**Share of Se replaced by Te needed for a given lattice parameter c in LiAlSe2 (I-42d)**

For LiAlSe2 (I-42d), the aim is to locate the share of Se replaced by Te at which the lattice parameter c equals 11.008 Å within 0.050 Å. The runs below were done with SCAN in GPAW. Calculations for this entry are available only at 0, 25, 75 and 100 %.

The search begins at 100 %, where the result is 11.784 Å. Too high at the extreme setting, so the next run moves inward. At 75 % the result is 11.507 Å. By a linear estimate from the last two runs, the target should lie near 30 %. Using the closest available setting, 25 %, gives 10.978 Å. This result lies within the tolerance, and the search ends.